**Target density of Al3In2P5 (Imm2) by varying the biaxial strain in the (100) plane**

We searched for the biaxial strain in the (100) plane that brings the density of Al3In2P5 (Imm2) to 3.40 g/cm³ within 0.01 g/cm³, using GFN1-xTB in tblite. No setting other than -2, -1, 0, +1 and +2 % can be run.

The run at 0 % comes first and gives 3.32 g/cm³.

The value so far is too low. Since stretching a crystal usually lowers its density, the next setting is -2 %, which gives 3.40 g/cm³.

That is within tolerance, so no further run is needed. The search took two runs.